Finding a crystal with a chosen longitudinal speed of sound among crystals of space group P2/m that contain nitrogen

Which of these 11 crystals of space group P2/m that contain nitrogen has a longitudinal speed of sound of 5.9 km/s, within 0.1 km/s? We find out by running PET-OMat-S in UPET on one candidate at a time.

For each candidate, the mean atomic mass is already known. Here it is:

```
candidate   mean atomic mass (u)
HfNb2WN4                    75.5
ScAl2In3N6                  44.0
HfTa2N3                     97.1
HfV7N8                      40.4
HfTi2TaN4                   63.9
TiNb2N3                     45.9
TiNbN2                      42.2
Y4Sc3AlN8                   39.3
VWCN                        65.2
HfTi2VN4                    47.6
HfTi2NbN4                   52.9
```

For crystals of space group P2/m that contain nitrogen, earlier results tell us something useful: when the mean atomic mass is higher, the longitudinal speed of sound is mostly lower. So we let the mean atomic mass steer the search.

Our first calculation, for Y4Sc3AlN8, gives a longitudinal speed of sound of 7.9 km/s. Too high. We move to a higher mean atomic mass and take HfNb2WN4, whose mean atomic mass is 75.5 u. It gives 5.9 km/s. That matches what we want, so this crystal is our answer.